### The Fermi velocity of crystals with the hcp structure and the selection of a candidate

Which of 10 crystals with the hcp structure has a Fermi velocity of 2.785 ×10⁵ m/s, within 0.200 ×10⁵ m/s, is settled here by calculating the candidates one after another with AM05 in VASP 6.6.1. Values of the volume per atom, known from earlier calculations, are collected below for all candidates.

```
candidate  volume per atom (Å³)
Ti                        16.74
Ag                        16.72
Sr                        53.84
Re                        14.45
Ta                        18.07
Os                        13.79
Sc                        23.83
Lu                        27.77
Ru                        13.23
Co                        10.29
```

As earlier results for crystals with the hcp structure show, those with a larger volume per atom tend to have a lower Fermi velocity, which serves as a guide in choosing candidates. Starting with Os, the calculation gives 8.033 ×10⁵ m/s. Since the value is too high, a crystal with a larger volume per atom is chosen next. This is Lu, with 27.77 Å³, and it gives 3.274 ×10⁵ m/s. To bring the value down, the next candidate is Sr, whose volume per atom is larger at 53.84 Å³. The result is 2.647 ×10⁵ m/s. The tolerance is satisfied, which identifies this crystal as the one the search was looking for.